### Picking out one of the crystals of space group Pm that contain phosphorus by its band gap

Using VASP with r2SCAN+rVV10, I went through 9 crystals of space group Pm that contain phosphorus one at a time to find one with a band gap of 0.32 eV, within 0.07 eV. Before these calculations, the structures had been relaxed with PBEsol. Here is the known mean atomic mass for every candidate:

```
candidate	mean atomic mass (u)
Li6VPO8	15.72
Ga6Sb2AsP3	69.14
Al6Sb2AsP3	47.77
Al5GaP6	32.54
B6Sb2AsP3	39.69
HfTiNb4Mn2P4	69.31
GaIn5Sb3P3	91.84
In6Sb2AsP3	91.69
SiGe5P8	45.64
```

Guide for the choice: in earlier results for crystals of space group Pm that contain phosphorus, those with a higher mean atomic mass mostly have a smaller band gap.

I started with Al6Sb2AsP3, which gives a band gap of 0.90 eV. Too high. Going to a higher mean atomic mass, I picked Ga6Sb2AsP3 (69.14 u), which gives 0.28 eV. This crystal fits the target of 0.32 eV. The search ends here.